We looked for a crystal with a band gap of 1.440 eV, within 0.100 eV, among 8 films with (10-10) faces that contain chlorine. Each candidate was calculated in turn with PBEsol in VASP. The table below lists the mean nearest-neighbour distance of the candidates, taken from earlier calculations.

```
candidate        crystal structure                     film  mean nearest-neighbour distance (Å)
Ba3Cl5F(10-10)                   –   14 Å, F at the surface                               2.9537
CsMgCl3(10-10)            P6_3/mmc                   18.7 Å                               2.6959
AgCl(10-10)               wurtzite                   14.6 Å                               2.4934
Ba3BrCl5(10-10)                  –  14 Å, Br at the surface                               3.0676
BaCl2(10-10)                     –  14 Å, Cl at the surface                               3.0524
Ti2NCl(10-10)                P-3m1                   10.5 Å                               2.1300
Ba3ICl5(10-10)                   –   14 Å, I at the surface                               3.0879
LiAgCl2(10-10)                R-3m                    4.3 Å                               2.4312
```

Among films with (10-10) faces that contain chlorine, a larger mean nearest-neighbour distance had mostly gone with a larger band gap in earlier results. The choice of candidates followed this trend. The first candidate was Ba3ICl5(10-10), whose band gap came out at 3.504 eV. The result exceeded the target, and a candidate with a smaller mean nearest-neighbour distance was chosen, AgCl(10-10) at 2.4934 Å. This gave 1.420 eV. With this, the crystal in question had been found, and the search concluded.